The task is to find which of 10 crystals of three elements has a minimum direct gap of 0.851 eV, to within 0.200 eV. We work through the candidates one by one. The calculations use r2SCAN in VASP 6.6.1. The structures used here come from an earlier relaxation with PBEsol.

The mean atomic mass of each candidate is already known. It is listed below.

| candidate | structure | mean atomic mass (u) |
|---|---|---|
| Cd3HgTe4 | P-43m | 131 |
| ZnPbS2 | Cm | 84 |
| Al2InP3 | Cm | 44 |
| ZnSiN2 | R-3m | 30 |
| Ag2GeS3 | Cmc2_1 | 64 |
| Pb3SeS2 | P2/m | 127 |
| Al2Fe3Si3 | P-1 | 38 |
| SrPbF4 | P4/mmm | 62 |
| NaH2N | I-4 | 10 |
| ScPO4 | I4_1/amd | 23 |

I used a trend from earlier results for crystals of three elements. In these, a higher mean atomic mass mostly comes with a smaller minimum direct gap.

The search begins with SrPbF4. Its minimum direct gap is 5.448 eV.

That value is too high. We move to a higher mean atomic mass and take Cd3HgTe4, whose mean atomic mass is 131 u. The result is 0.787 eV.

It meets the target within the tolerance. The search needed two runs to find this crystal.